Search among crystals of three elements for a given band gap

Which of 13 crystals of three elements had a band gap of 1.443 eV, to within 0.200 eV, was determined by calculating one candidate at a time with revTPSS in VASP 6.6.1. Earlier calculations had already given the mean nearest-neighbour distance of every candidate. These values were as follows.

```
candidate          mean nearest-neighbour distance (Å)
Al2GaN3 (I4/mmm)                                 2.033
Sc2AlN3 (I4/mmm)                                 2.104
GaIn3As4 (Pmm2)                                  2.555
Cs2PtI6 (Fm-3m)                                  3.001
AlGaF6 (R-3)                                     1.827
ScInN2 (P3m1)                                    2.131
Ga2PN (P3m1)                                     2.073
AlInP2 (R3m)                                     2.413
LiTaO3 (R-3)                                     1.961
Ti8Si5Ge3 (Cm)                                   2.512
SrPd2As2 (I4/mmm)                                2.696
In2AsP (P-4m2)                                   2.591
Sn2SeS (P4/mmm)                                  2.947
```

Since earlier results for crystals of three elements had mostly paired a larger mean nearest-neighbour distance with a smaller band gap, this relation was used to pick the next candidate. The first candidate was GaIn3As4, with a band gap of 0.000 eV. Since the value was below the target, the search moved to a smaller mean nearest-neighbour distance with AlInP2, at 2.413 Å, which gave 1.344 eV. This was the crystal that had been looked for, and the search ended.